A target band gap among crystals of four elements

Which of 11 crystals of four elements has a band gap of 0.85 eV, within 0.10 eV? We calculate the band gap one candidate at a time with LDA in GPAW 26.7.0. Structural relaxation was done beforehand, with PBEsol.

The mean atomic mass of each candidate is already known and listed below:

| candidate | structure | mean atomic mass (u) |
|---|---|---|
| Ti4GeSnO12 | C2 | 31.93 |
| ZnCd3SeS3 | Cm | 72.22 |
| K2Hg2BiSb | P-6m2 | 135.02 |
| Mg3Zn2GeO6 | P1 | 31.02 |
| KLiTa2O6 | R32 | 50.39 |
| ScInSeS | R3m | 67.70 |
| CsHgAs3O6 | R3 | 59.48 |
| ZrSiGe2O8 | P2/m | 32.71 |
| Li2PbBiP | P4mm | 92.21 |
| CaZnSi2O6 | C2/c | 25.76 |
| HfVNiSi2 | I-4m2 | 68.86 |

We choose candidates with one rule in mind: in earlier results for crystals of four elements, those with a higher mean atomic mass mostly had a smaller band gap.

1. Candidate one: ZrSiGe2O8. Result: 1.51 eV.
2. That result is too high, so a crystal with a higher mean atomic mass comes next: KLiTa2O6, whose mean atomic mass is 50.39 u. It gives 2.48 eV.
3. KLiTa2O6 does not follow the rule of thumb: its result lies further from the target. Other things besides the mean atomic mass matter, and the search continues. Since the result lies above the target, a crystal with a higher mean atomic mass is taken next: Li2PbBiP, at 92.21 u, which gives 0.00 eV.
4. Following a straight line through the last two points, we look for a mean atomic mass near 77.88 u. That leads to ZnCd3SeS3 (72.22 u), with a result of 0.82 eV.

This crystal meets the target, and the search ends after four runs.